**Searching crystals of three elements for a target maximum zone-centre phonon frequency without LO shift**

Using SevenNet 0.13.0 with SevenNet-l3i5, we go through 9 crystals of three elements, one at a time, to find a maximum zone-centre phonon frequency without LO shift of 361.98 cm⁻¹ within 20.00 cm⁻¹.

For each candidate, the volume per atom is known from earlier calculations and appears below.

| candidate | structure | volume per atom (Å³) |
|---|---|---|
| Mn2SiGe | P2_1 | 12.44 |
| Cd4PbS5 | C2/m | 22.03 |
| Hg3AsP | P-6m2 | 26.67 |
| ZnSiN2 | P3m1 | 10.78 |
| LuGaO3 | C2/m | 12.33 |
| YNiBi | half-Heusler | 22.84 |
| BeAg4O6 | R-3m | 15.00 |
| MgSiAs2 | I-42d | 24.10 |
| LiTlFe2 | P6_3/mmc | 15.09 |

We let earlier results for crystals of three elements guide the choice. In those, the ones with a larger volume per atom mostly have a lower maximum zone-centre phonon frequency without LO shift.

1. The first candidate is LuGaO3, with a maximum zone-centre phonon frequency without LO shift of 688.06 cm⁻¹.
2. Since the result is above the target, we pick a crystal with a larger volume per atom, namely Cd4PbS5 (22.03 Å³). It gives 250.46 cm⁻¹.
3. That is too low, so the next candidate should have a smaller volume per atom: LiTlFe2, with 15.09 Å³. It gives 379.30 cm⁻¹.

That matches the target of 361.98 cm⁻¹, so this is the crystal we were looking for, found after three runs.